In this section I look among 9 crystals of space group Immm for one whose net spin moment per atom outside the frozen 4f shells is 1.36 μB, to within 0.06 μB. Each candidate was calculated in turn with PBE, using VASP 6.6.1.

The table below gives the volume per atom for each candidate, as obtained in earlier calculations.

| candidate | volume per atom (Å³) |
|---|---|
| Er9Fe10Ge10 | 17.3 |
| SmCo10Mo2 | 12.9 |
| Pr4Er5Cr10Ge10 | 19.6 |
| Dy3Co6Sn5 | 18.4 |
| Sm3Mn4Si4 | 17.8 |
| TbFe10Si2 | 12.6 |
| DyGa6Fe6 | 14.2 |
| DyFe10Mo2 | 13.2 |
| Nd3Ni4Si2Ge2 | 17.8 |

My choice is guided by earlier results for crystals of space group Immm, in which those with a larger volume per atom mostly show a smaller net spin moment per atom outside the frozen 4f shells.

For Nd3Ni4Si2Ge2, the first candidate, I obtain 0.00 μB.

Too low. The next choice is therefore TbFe10Si2, with a smaller volume per atom of 12.6 Å³. Its result is 1.55 μB.

From the last two results, a linear estimate gives a volume per atom of about 13.2 Å³ for the target. The candidate left with the closest volume per atom is DyFe10Mo2 (13.2 Å³), and it gives 1.40 μB.

With 1.40 μB, DyFe10Mo2 lies within the tolerance of the target, and the search ends after three runs.